Which of 12 crystals of space group I-42m has a Debye temperature of 506 K, within 20 K? Runs with MACE-MPA-0+D3(BJ) in MACE 0.3.16 test one candidate at a time. The candidates, with their known mean atomic mass:

\begin{tabular}{lr}
\hline
candidate & mean atomic mass (u) \\
\hline
AlCd2AgTe4 & 108.76 \\
LiAlCd2Te4 & 96.14 \\
Ag2HgSiTe4 & 119.35 \\
AlCd2CuTe4 & 103.22 \\
Mg2AlAgSe4 & 62.42 \\
KYSi2O6 & 28.02 \\
LiMg2AlSe4 & 49.80 \\
Li2HgSiTe4 & 94.12 \\
CdAg2SiTe4 & 108.33 \\
Au2HgSiTe4 & 141.63 \\
Zr2GeSnO8 & 41.81 \\
Cu2HgSiTe4 & 108.27 \\
\hline
\end{tabular}

Among crystals of space group I-42m, a higher mean atomic mass mostly goes with a lower Debye temperature, according to earlier results. We use this to choose the next candidate.

Run 1 is for KYSi2O6. It gives 890 K. This is too high. The next choice is Li2HgSiTe4, whose mean atomic mass is higher, at 94.12 u. It gives 144 K. A straight line through the last two results puts the target at a mean atomic mass of about 62.04 u. Of the candidates left, Mg2AlAgSe4 comes nearest with 62.42 u, and it gives 224 K. Below the target. Next candidate: Zr2GeSnO8, with a lower mean atomic mass of 41.81 u. Result: 514 K. This is the crystal we were looking for. No further candidate is needed.